Setting the minimum direct gap of Ga2InN3 (R3) by way of the biaxial strain in the (0001) plane

The target for Ga2InN3 (R3) is a minimum direct gap of 2.32 eV, within 0.01 eV. The setting to find is the biaxial strain in the (0001) plane, and PBE0@PBE calculations in GPAW 26.7.0 are used for it. The structures come from an earlier relaxation with PBE. Only a fixed set of settings can be run here: -2.4, -1.2, 0, +1.2 and +2.4 %.

The search begins at 0 %, with a result of 2.38 eV. The value is above the target. To see which way the setting acts, we try +2.4 % and get 2.24 eV. The linear estimate from the last two runs is about +1.0 %. The closest available setting is +1.2 %, and it gives 2.32 eV. That matches 2.32 eV within the tolerance, so no more runs are needed.